Question: at which pressure does the density of BP (wurtzite) reach 3.054 g/cm³, within 0.007 g/cm³? Answered by calculations with PBEsol in VASP. The admissible settings are 0, 2, 4 and 8 GPa, and no others.

Run 1 (0 GPa): 3.004 g/cm³. The value so far is too low. Since pressure raises the density, the next setting is 4 GPa, on the side this indicates. It gives 3.072 g/cm³. Since the target falls between the results at 0 GPa and 4 GPa, the next run is at 2 GPa, which lies between them. Result: 3.038 g/cm³. No setting meets the target. The neighbouring settings 2 GPa and 4 GPa give results on either side of 3.054 g/cm³, but neither lies within the tolerance. The closer is 2 GPa, with 3.038 g/cm³. Linear interpolation between the two results reaches the target at about 2.9 GPa.

Table of runs, in the order performed:

```
pressure (GPa)  density (g/cm³)
0                         3.004
4                         3.072
2                         3.038
```